We search for the biaxial strain in the (001) plane that sets the in-plane stress of ZnPdRuPb (P4mm) to 3.236 GPa within 0.300 GPa. Each run uses r2SCAN+rVV10 in the unnamed plane-wave code. Calculations are available only at -1.6, -0.8, +0.8 and +1.6 %.

At −0.8 %, the first calculation yields −1.797 GPa.

The result to date is too low. The next step follows from the fact that more stretching needs more tensile stress. Setting +1.6 % gives 3.445 GPa.

The search is complete after two runs, as this result lies within the tolerance.